Biaxial strain in the (110) plane needed for a target in-plane stress of Mg2Si (antifluorite)

The question is at which biaxial strain in the (110) plane the in-plane stress of Mg2Si (antifluorite) comes to 0.6 GPa, within 0.1 GPa. The runs use r2SCAN in VASP. The available settings are -1, -0.5, +0.5 and +1 %. No other setting can be run.

Start at −0.5 %. The run gives −0.7 GPa.

Result so far: too low. From physics, more stretching needs more tensile stress. The search therefore continues with +1 %, which gives 1.4 GPa.

Drawing a straight line through the last two results points to about +0.43 %. The next run is at +0.5 %, the nearest possible. It gives 0.7 GPa.

This lies within the tolerance. The search is complete after three runs.